Here we look for the share of Cs replaced by Rb at which the volume per atom of CsGaS2 (C2/c) equals 28.9 Å³, within 0.1 Å³, based on r2SCAN calculations in VASP. Runs are available only at the following settings: 0, 25, 50, 75 and 100 %.

The search starts at 50 %, which gives 30.3 Å³. That is too high. One run does not show which way to go, so a second run follows at 25 %. It gives 30.9 Å³. Wrong direction. Switching to the other side, the run at 75 % gives 29.6 Å³. Going the same way a bit further, the run at 100 % gives 28.8 Å³. The run at 100 %, with 28.8 Å³, meets the target. The search needed four runs.